The task was to find the strain along [0001] under uniaxial stress at which the minimum direct gap of BaTiO3 (R3m) reached 2.84 eV, within 0.02 eV. This was answered with calculations using PBE in PySCF. Only the settings -2, -1, 0, +1 and +2 % were accessible to the calculations.

At 0 %, the first calculation gave 3.04 eV. The value was above the target. Since a single run gave no direction, we tried +2 % next, which gave 3.22 eV. A linear estimate from the last two runs put the target at about -2.2 %, so we ran at -2 %, the closest setting available. It gave 2.85 eV. With this result inside the tolerance, the search was complete after three runs.